The question addressed is which of 16 crystals of space group P-4m2 has a volume per atom of 40.50 Å³, within 0.80 Å³. The volume per atom is calculated one candidate at a time with PBE in VASP.

Known values of the mean atomic mass are available for every candidate, as listed here.

| candidate | mean atomic mass (u) |
|---|---|
| SrZn2Sb2 | 92.38 |
| NiPd2MoGe2 | 85.46 |
| ZrNbO4 | 41.35 |
| Ti3V3Tl2C2 | 72.92 |
| Al6BiSb5 | 81.64 |
| Fe3Co3Pt2 | 91.81 |
| Dy2Co3NiGe4 | 85.10 |
| AlInB2N4 | 27.43 |
| RbScNiN2 | 43.43 |
| Al2Ga4Sb3P3 | 65.92 |
| NiPd2RuGe2 | 86.31 |
| YInN2 | 57.94 |
| Li3Mg2In2Ni | 44.72 |
| Li4Hf2SiGeO10 | 35.86 |
| Ba3Sr3Sn2S2 | 97.64 |
| La2MoSbS2 | 93.27 |

In choosing candidates, use is made of earlier results for crystals of space group P-4m2, in which a larger volume per atom was mostly found where the mean atomic mass was higher.

A first calculation was made for Al6BiSb5, giving 30.72 Å³. The value is too low. The search moves to a higher mean atomic mass. For La2MoSbS2, with 93.27 u, the result is 24.89 Å³. With La2MoSbS2, the result moved in the wrong direction, contrary to the rule of thumb. The mean atomic mass alone is evidently not decisive, and the search was carried on. To bring the result up, a candidate with a higher mean atomic mass is needed. The next calculation is for Ba3Sr3Sn2S2, with a mean atomic mass of 97.64 u, and gives 40.21 Å³. This crystal is therefore taken to be the one sought, and the search is concluded after three runs.